# Selection of a crystal with a target change in volume per atom from point defects in crystals that contain arsenic

The target is a change in volume per atom of 1.9 %, within 0.1 %, among 10 point defects in crystals that contain arsenic. The change in volume per atom is obtained for one candidate at a time from PET-MAD-S 1.6 calculations in UPET.

The table below gives, for each candidate, the distance to the site's neighbours from earlier calculations.

```
candidate,crystal structure,defect,mean distance to neighbours (Å)
Ga3SbAsP,P3m1,"Bi-doped, cell of 24 atoms",2.64
GaInAsN,R3m,"Hg-doped, cell of 28 atoms",2.44
Nb2AsP,Imm2,20% Se,2.62
GaAs,I-4m2,"12.5% Ge, +1% biaxial strain in the (001) plane",2.43
ZnCdSn2As4,I-4,"In-doped, cell of 40 atoms",2.65
In5As3P2,Imm2,"Pb-doped, cell of 30 atoms",2.70
Al5AsP4,I-4m2,"Ge-doped, cell of 30 atoms",2.40
SrAg4SbAs,R3m,"Te-doped, cell of 28 atoms",2.94
Pd2As,P-62m,16.7% Ge,2.62
AlGa2In2As5,R3m,"Zn-doped, cell of 30 atoms",2.43
```

The choice is guided by earlier results for point defects in crystals that contain arsenic, in which those with a larger distance to the site's neighbours mostly also have a larger change in volume per atom.

A first calculation for Zn-doped AlGa2In2As5 yields -1.9 %.

With the value too low, Te-doped SrAg4SbAs is chosen next for its larger distance to the site's neighbours of 2.94 Å. Its result is 1.9 %.

The search is complete, since this crystal meets the target, 1.9 %.